Runs with TPSS in VASP 6.6.1 are used to find the thickness of a film with (110) faces at which RbAu (CsCl type) reaches a band gap of 1.022 eV. A deviation of up to 0.010 eV is accepted. The structures used here come from an earlier relaxation with PBE. Calculations are available only at 8.9, 11.9, 14.8 and 17.8 Å.

The search starts at 11.9 Å. The result is 0.982 eV.

This value is too low. One run does not show which way to go. A second run is therefore made at 8.9 Å. It gives 1.015 eV. The target of 1.022 eV is reached within the tolerance. The search ends after two runs.